### Finding a target formation energy among crystals of 5 elements

Goal: pick, from 10 crystals of 5 elements, a crystal with a formation energy of -1.66 eV/atom within 0.10 eV/atom. The formation energy comes from PBEsol runs in CP2K, one candidate at a time. The table below lists the volume per atom of each candidate from earlier calculations.

| candidate | structure | volume per atom (Å³) |
|---|---|---|
| CdHgSn2PbS5 | I4mm | 23.52 |
| Cd2SiGeAsP3 | P1 | 22.66 |
| Li6Zn2Pt6GeSn | Fmm2 | 14.50 |
| Sc2AlGaS5O | Cm | 18.26 |
| Al4In2Sb4AsP | Cm | 29.02 |
| ZrSiGeSnO8 | P1 | 20.06 |
| KSrTaNbO6 | F-43m | 12.86 |
| LaLuTaNbO8 | P2 | 12.67 |
| Al2In2SbAsP2 | Pmm2 | 25.98 |
| LiCuHgPbTe4 | I-4 | 32.48 |

Earlier results show a trend within crystals of 5 elements. A larger volume per atom mostly comes with a higher formation energy, which points to the next candidate.

Starting with LiCuHgPbTe4, we obtain -0.33 eV/atom. That is too high, so the next candidate has a smaller volume per atom: Al2In2SbAsP2, at 25.98 Å³. It gives -0.26 eV/atom. The result for Al2In2SbAsP2 moves away from the target, against the rule of thumb, so volume per atom is not the only factor. The search continues. To bring the value down, we pick a crystal with a smaller volume per atom, Sc2AlGaS5O at 18.26 Å³. It gives -1.63 eV/atom. That result matches the target within the tolerance, and this crystal is the one the search looks for.